At what biaxial strain in the (001) plane does the minimum direct gap of Ba2HfTiO6 (P4mm) come to 3.74 eV (within 0.01 eV)? To find out, we ran mBJ calculations in VASP. The crystal structures had been relaxed with PBEsol before these calculations. The available settings are -2.4, -1.2, 0, +1.2 and +2.4 %, and no others can be run.

We start at +2.4 % and get 3.43 eV. The first run already used the setting at one end of the range, and the result came out too low. That leaves only the settings on one side, so the next run uses +1.2 %, which gives 3.51 eV. A linear estimate from the last two runs gives about -2.3 %. The nearest setting we can use is -2.4 %, and it gives 3.73 eV. This is close enough to the target of 3.74 eV, which ends the search after three runs.